We search for the biaxial strain in the (001) plane that brings the minimum direct gap of TaNbO5 (Cm) to 4.950 eV, allowing 0.010 eV, using HSE06@PBE in GPAW 26.7.0. All crystals entered the calculations in structures previously relaxed with r2SCAN. We can run the calculation at -2.25, -1.5, -0.75 and 0 %, but not at any other setting.

A first run at −0.75 % yields 4.885 eV. This is too low, and one run does not show which way to go. A second run at −2.25 % gives 5.001 eV. A straight line through the last two runs reaches the target at about −1.59 %. The nearest available setting is −1.5 %, which gives 4.951 eV. This is within the tolerance, so the search stops here.